The aim here is to find the share of Si replaced by Ge at which W2MoSi6 (C222) has a lattice parameter a of 4.8087 Å, to within 0.0100 Å. The runs were done with PBE in VASP 6.6.1. Calculations are available only at the following settings: 0, 16.7, 50, 83.3 and 100 %.

At 0 %, the starting point, the result is 4.6127 Å. The first run sat at one end of the available settings and its value came out too low. That leaves only the settings on one side, so the next run uses 50 %, which gives 4.7273 Å.

From the last two runs, a linear estimate places the target at about 86 %. At 83.3 %, the closest available setting, the result is 4.8051 Å. That is close enough to the target of 4.8087 Å, and the search ends.

The following table gathers the runs described above, listed in the sequence in which they were made.

| share replaced (%) | a (Å) |
|---|---|
| 0 | 4.6127 |
| 50 | 4.7273 |
| 83.3 | 4.8051 |